## In2BiSb (P4mm): finding the pressure that gives the wanted lattice parameter a

This entry records a search over pressure for In2BiSb (P4mm). The target is a lattice parameter a of 4.8402 Å, within 0.0040 Å, and each run is a PBE+D3(BJ) calculation in the unnamed plane-wave code. The available runs cover 0, 1.5, 3 and 6 GPa and nothing in between.

At 0 GPa the result is 4.8814 Å.

At this point the value was too high, and it is known that pressure usually shortens the lattice parameters. Following that, I tried 1.5 GPa, which gave 4.8528 Å.

Right direction, but not far enough. At 3 GPa the result is 4.8394 Å.

This lies close enough to the target of 4.8402 Å, and I stopped after three runs.